### Tuning the pressure to reach a chosen lattice parameter a in BiSbTe3 (Cc)

Which pressure brings the lattice parameter a of BiSbTe3 (Cc) to 11.41 Å? We accept anything within 0.02 Å. To find out, we run PBE in VASP. Nothing between the listed points is computed. The available settings are 0, 0.5, 1 and 1.5 GPa.

Start with 0 GPa. The value comes out at 11.64 Å.
Right now we are too high. From physics, pressure usually shortens the lattice parameters. So the next run should use 1 GPa. That run gives 11.42 Å.
That result falls inside the tolerance. The search ends here, with two runs in total.